# Ionisation energy among films that contain gallium

The question addressed here is which of 8 films that contain gallium has an ionisation energy of 4.56 eV, within 0.04 eV. The ionisation energy is calculated for one candidate at a time with PBE in SIESTA. Earlier calculations provide the band gap of each candidate, as listed in the following table.

| candidate | crystal structure | film | band gap (eV) |
|---|---|---|---|
| AlGaInAs3(100) | Imm2 | 4.2 Å | 1.563 |
| AlGa3InAs5(010) | Cm | 8.3 Å | 1.208 |
| Al5GaN6(10-10) | P31m | 14.1 Å | 2.975 |
| AlGa2Sb2As(100) | Imm2 | 8.6 Å | 0.580 |
| GaCuS2(110) | I-42d | 7.6 Å | 1.586 |
| AlGaO3(100) | C2/m | 6.0 Å | 2.971 |
| Al4GaP5(100) | I-4m2 | 5.8 Å | 0.406 |
| Ga2SbP(11-20) | P3m1 | 8.3 Å | 1.129 |

The choice of candidates rests on earlier findings for films that contain gallium, according to which their band gaps and ionisation energies mostly increase together. Starting with Ga2SbP(11-20), the calculated ionisation energy amounts to 4.84 eV. As the result is too high, AlGa2Sb2As(100) is chosen next, its band gap of 0.580 eV being smaller. It produces 4.57 eV. With 4.57 eV, AlGa2Sb2As(100) satisfies the target of 4.56 eV, after two runs.